A wanted Debye temperature among crystals of three elements: search notes

Among 13 crystals of three elements, I want the one whose Debye temperature comes to 177.8 K within 20.0 K. The Debye temperature is calculated with PET-OMat-S in UPET 0.3.1, candidate by candidate.

Earlier calculations give the following volume per atom for the candidates:

```
candidate     structure  volume per atom (Å³)
CoRu2Mo           P-6m2                 13.60
Si5SnN8              Pm                 11.54
Co2AsP            P-6m2                 12.92
WMoSi4             Cmmm                 13.63
MnPbS2             C2/m                 21.86
Cd2TeSe            P3m1                 33.06
LiAu2H6            P321                  9.43
HfTiC2             C2/m                 11.43
LaFe3Si2         P6/mmm                 14.81
NiCuSi     half-Heusler                 13.34
TiW3Si8            Immm                 13.75
AlBO3              R-3c                  8.14
Fe2TeSe           P-6m2                 18.06
```

Earlier results for crystals of three elements show that those with a larger volume per atom mostly have a lower Debye temperature. I use this to choose the next candidate. For TiW3Si8, the first candidate, the Debye temperature is 570.9 K. Too high. I switch to a larger volume per atom, choosing MnPbS2 at 21.86 Å³: 248.8 K. That is above the target. I move to a larger volume per atom and take Cd2TeSe (33.06 Å³), which gives 165.8 K. That is the one. I stop here.